### Matching a wanted band gap within a set of crystals of three elements

Among 12 crystals of three elements, one with a band gap of 4.6 eV, within 0.3 eV, is sought. Calculations with evGW@r2SCAN in VASP are run one candidate at a time. The crystal structures were relaxed beforehand with another method, r2SCAN.

The table below gives the mean atomic mass of each candidate, which is already known.

```
candidate  structure  mean atomic mass (u)
Ca3V2O8         C2/m                 26.93
LaNbS4        I4_1/a                 60.01
AlCuS2      P6_3/mmc                 38.66
BaTiF6          R-3m                 37.40
HgCdSe2           Cm                117.74
Pb3Te2Se      I4/mmm                159.30
PtSnS4         P-4m2                 73.67
HfZnO3           R-3                 58.37
Hf3SnS8           P2                 75.89
Na3AsS4        I-42m                 34.02
Hg3PbS4        P-43m                117.15
WSnO5             C2                 54.65
```

For crystals of three elements, earlier results link the mean atomic mass and the band gap. A higher mean atomic mass mostly means a smaller band gap. The choice of candidates follows this rule. We start with HgCdSe2, which gives 0.4 eV. The value falls short of the target. LaNbS4, whose mean atomic mass is lower at 60.01 u, is calculated next. It gives 2.9 eV. This is too low, so the next candidate has a lower mean atomic mass: BaTiF6, with 37.40 u. It gives 10.8 eV. By a linear estimate, the target needs a mean atomic mass of about 55.14 u. Among the remaining crystals, WSnO5 is closest at 54.65 u. Its result is 4.6 eV. This is the crystal we were looking for. No more candidates are needed.